The strain along [110] under uniaxial stress at which Al (fcc) has a uniaxial stress of 0.86 GPa (tolerance 0.20 GPa) is determined from a series of r2SCAN calculations with the unnamed code. Calculations are available only at -1, -0.5, +0.5 and +1 %.

The search begins at −0.5 % with a result of −0.86 GPa.

The result is too low. The next setting, +0.5 %, was taken on the side indicated by the fact that more stretching needs more tensile stress. It gave 0.83 GPa. The deviation from the target 0.86 GPa is within the tolerance, so the search stops here.